### The Young's modulus of Si (diamond) as a function of share of Si replaced by Ge

We searched for the share of Si replaced by Ge that brings the Young's modulus of Si (diamond) to 82.9 GPa within 5.0 GPa, calculating each setting with SevenNet-0 in SevenNet 0.13.0. The available runs are restricted to 0, 25, 50, 87.5 and 100 %, and intermediate settings were not computed.

At 25 %, the starting point, the result is 104.6 GPa. As the result is too high and the direction is not yet known, a second run at 50 % followed, giving 83.0 GPa. The target, 82.9 GPa, is thus reached within the tolerance after two runs, and the search ends.